Selecting a crystal by effective hole mass from crystals that contain silicon

I searched 8 crystals that contain silicon for an effective hole mass of 1.19 mₑ within 0.02 mₑ. The effective hole mass of each candidate was computed individually with optB88-vdW in CP2K 2026.2. The structures used here had previously been relaxed with PBE. The band gap of each candidate is known from earlier calculations and is listed in the following table.

| candidate | band gap (eV) |
|---|---|
| HfSi4C5 (P3m1) | 1.15 |
| Mg3ZnSi4N8 (P1) | 3.67 |
| MgZn3Si4N8 (P1) | 3.36 |
| Si4SnC5 (R3m) | 0.72 |
| Si13Ge (R3m) | 0.80 |
| Si4GeC5 (R3m) | 1.61 |
| Si4GeC5 (P3m1) | 2.15 |
| Si4SnC5 (P3m1) | 1.20 |

Among crystals that contain silicon, a larger band gap has mostly gone with a larger effective hole mass in earlier results. This guided the choice of candidates. A first calculation for Si4GeC5 (P3m1) gave 0.56 mₑ. As the result was below the target, the next candidate needed a larger band gap. Mg3ZnSi4N8, with 3.67 eV, gave 1.19 mₑ. With this result inside the tolerance, this crystal is the one sought, found after two runs.